### Looking through crystals of space group P3m1 for a given minimum direct gap

Here we search among 10 crystals of space group P3m1 for one with a minimum direct gap of 1.828 eV, within 0.090 eV. Each candidate is calculated in turn with PBE in VASP. The mean atomic mass needs no new calculation. The values for all candidates are these:

| candidate | mean atomic mass (u) |
|---|---|
| Ba2SeO | 92 |
| ZrHfSiO6 | 44 |
| Cd5PbSe6 | 104 |
| MgZn2SnO4 | 42 |
| Zn7CdS8 | 52 |
| GaAl3N4 | 26 |
| Cd3Sn3Se5S | 93 |
| LaScAl2O6 | 33 |
| AgSbSe2 | 97 |
| ZnBeSe2 | 58 |

For crystals of space group P3m1, earlier results suggest that the minimum direct gap is mostly smaller where the mean atomic mass is higher. We let this guide the search. For the first candidate, LaScAl2O6, the calculation gives 2.962 eV. The result is above the target, so we pick a crystal with a higher mean atomic mass. Zn7CdS8, at 52 u, gives 1.872 eV. With this result inside the tolerance, the search has found its crystal after two runs.